Setting the volume per atom of Ba2TaGaO6 (P4/mmm): a search over biaxial strain in the (100) plane

Search over biaxial strain in the (100) plane for Ba2TaGaO6 (P4/mmm). Goal: volume per atom 13.722 Å³ ± 0.030 Å³. Each run uses r2SCAN in the unnamed code. Runs are available only at -1.2, 0, +1.2 and +2.4 %.

Run 1 at 0 % yields 13.270 Å³.

The result so far is too low, and stretching a crystal usually gives it more volume. This points to +2.4 %, which gives 13.717 Å³. This meets the target of 13.722 Å³ within tolerance, so no further runs are needed.